# Finding the biaxial strain in the (0001) plane that gives YAlN2 (P3m1) a chosen in-plane stress

At what biaxial strain in the (0001) plane does the in-plane stress of YAlN2 (P3m1) reach 2.5 GPa, to within 0.5 GPa? We answer this with calculations using PBEsol in VASP. We can carry out runs at -3, -1.5, +1.5 and +3 % and at no other settings.

Starting at +3 %, we find 4.3 GPa. So far the value is too high. Physics gives a clear hint here: more stretching needs more tensile stress. Following that hint, we move to +1.5 % and obtain 2.3 GPa. This result lies within the tolerance, which completes the search. Interpolation between the runs places exactly 2.5 GPa at about +1.65 %.